Adjustment of pressure to reach a chosen lattice parameter c for TaVO5 (Pm)

This section determines the pressure at which the lattice parameter c of TaVO5 (Pm) reaches 6.099 Å, within 0.030 Å. The answer is obtained from PBE calculations in VASP. The available runs are restricted to the settings 0, 5, 10 and 15 GPa.

The first run, at 0 GPa, gives 6.521 Å. As the current value is too high and pressure usually shortens the lattice parameters, the search moves to 5 GPa. The result there is 6.279 Å. From the last two runs, a linear estimate puts the target at approximately 8.7 GPa. The next run is therefore at 10 GPa, the nearest setting available, and gives 6.114 Å. With this result the target of 6.099 Å is met within the tolerance, and the search ends.

All calculations are collected in the following table, in order of execution.

```
pressure (GPa)  c (Å)
0               6.521
5               6.279
10              6.114
```